We asked at which pressure the density of KScAg4O4 (I-4m2) reaches 6.8 g/cm³, to within 0.1 g/cm³, and answered this with PBEsol calculations in VASP. Runs could be performed only at 0, 5, 10 and 20 GPa.

The first run, at 0 GPa, gives 6.3 g/cm³. Our value is too low. We know that pressure raises the density, so the next setting to try is 10 GPa, and it yields 7.1 g/cm³. Fitting a straight line to the last two points gives an estimate of about 6.3 GPa. The next run is at the nearest available setting, 5 GPa, and gives 6.8 g/cm³. This is within the tolerance of the target, and the search ends here.

For reference, every run discussed so far is collected in the following table in the order it was made.

```
pressure (GPa),density (g/cm³)
0,6.3
10,7.1
5,6.8
```